The aim is to find the share of Ge replaced by In at which the lattice parameter a of GeO2 (rutile) reaches 4.5263 Å, within 0.0060 Å. Calculations with PET-OMat-S+D3(BJ) in UPET 0.3.1 answer this. Runs were possible only at the settings 0, 6.25, 12.5 and 25 %.

The starting point is 0 %. It gives 4.4569 Å. Since the first setting lies at one end of the range, a result that is too low leaves only one side open. The search moves to 12.5 %. This run gives 4.5269 Å.

The tolerance is met, and the search stops after two runs. By interpolation, the setting for exactly 4.5263 Å is about 12.39 %.